**Finding the biaxial strain in the (0001) plane at which IrMo (R-3m) reaches a target density**

Task: find the biaxial strain in the (0001) plane that gave IrMo (R-3m) a density of 15.11 g/cm³, to within 0.04 g/cm³. The calculations were done with SevenNet-0 in SevenNet 0.13.0. Calculations were limited to the settings 0, +1.5, +3 and +4.5 %.

The search started with a run at 0 %, which gave 15.83 g/cm³. Given a value that was too high, and given that stretching a crystal usually lowers its density, the search moved to +1.5 %. The calculation returned 15.59 g/cm³.

A straight line through the last two runs reached the target at about +4.5 %. The nearest available setting was +4.5 %, which gave 15.09 g/cm³. With the result inside the tolerance around the target of 15.11 g/cm³, the search finished after three runs.